**Setting pressure for a target Fermi velocity in ZnNiCu2 (P4/mmm)**

This entry seeks the pressure at which ZnNiCu2 (P4/mmm) has a Fermi velocity of 6.224 ×10⁵ m/s. A deviation of 0.020 ×10⁵ m/s is accepted. The runs use PBE in Elk. Each run must use one of the settings 0, 4, 8 and 12 GPa.

The search starts at 8 GPa. The value there is 6.465 ×10⁵ m/s. This is too high. One run does not show which way to go. A second run at 4 GPa gives 6.355 ×10⁵ m/s. A straight line through the last two runs reaches the target at about -0.8 GPa. The nearest available setting is 0 GPa. It gives 6.232 ×10⁵ m/s. This is close enough to the target. No further runs are needed.